For SiC (C2/m), the thickness of a film with (100) faces giving a mean nearest-neighbour distance of 1.7379 Å within 0.0030 Å is located with r2SCAN calculations in the unnamed code. Calculations are available only at 5, 10, 14.9 and 19.9 Å.

At 14.9 Å, the first run yields 1.7322 Å. The result is below the target. To find the direction, a second run is made at 5 Å, which gives 1.6873 Å. The last step went the wrong way, so the next run is at 19.9 Å, on the other side. It gives 1.7391 Å. This lies within tolerance, so the search stops after three runs.

The runs described above are summarized in the following table, in order of execution.

| thickness (Å) | mean nearest-neighbour distance (Å) |
|---|---|
| 14.9 | 1.7322 |
| 5 | 1.6873 |
| 19.9 | 1.7391 |